Aim: find the share of Se replaced by Bi at which Se (P3_221) has a lattice parameter a of 4.245 Å, within 0.004 Å. The runs use r2SCAN+D3(BJ) in the unnamed plane-wave code. Only 0, 3.7, 5.56 and 11.11 % are on offer as run settings.

Starting at 3.7 %, the result is 4.311 Å. Too high so far. A second run at 5.56 % is needed to see which way to move. Result: 4.282 Å. Going the right way, though not yet far enough. At 11.11 % the result is 4.247 Å. That is near enough to 4.245 Å. Search finished after three runs.